# Searching crystals of space group P4/mmm for a wanted formation energy

Using PBEsol in the unnamed plane-wave code, we calculate the formation energy of 9 crystals of space group P4/mmm one by one until we find a formation energy of -0.65 eV/atom within 0.03 eV/atom.

The table below lists the volume per atom for each candidate, taken from earlier calculations.

| candidate | volume per atom (Å³) |
|---|---|
| Sc2BN3 | 10.120 |
| Cd3BN3 | 13.175 |
| Al3NiRu2 | 12.752 |
| AgAu2Sn | 18.700 |
| NbRu2PbO6 | 11.457 |
| Ru3WSi2 | 12.990 |
| CoRuMo2 | 13.445 |
| Al2CuRh | 13.031 |
| TaNb3 | 17.553 |

Previous results for crystals of space group P4/mmm indicate that the formation energy is mostly higher when the volume per atom is larger. That helps us choose among the candidates. The first calculation, for Cd3BN3, gives 0.17 eV/atom. The value exceeds the target. Next is Sc2BN3, with a smaller volume per atom, namely 10.120 Å³. The calculation gives -0.80 eV/atom. From the last two results, a linear estimate gives a volume per atom of about 10.592 Å³. Among the crystals not yet calculated, NbRu2PbO6 is closest with 11.457 Å³. Its result is -0.90 eV/atom. The result for NbRu2PbO6 moved away from the target, against the rule of thumb. So the volume per atom is not all that counts, and we continue the search. With the value too low, the next choice is Al2CuRh, which has a larger volume per atom of 13.031 Å³ and gives -0.66 eV/atom. That makes it the crystal we set out to find.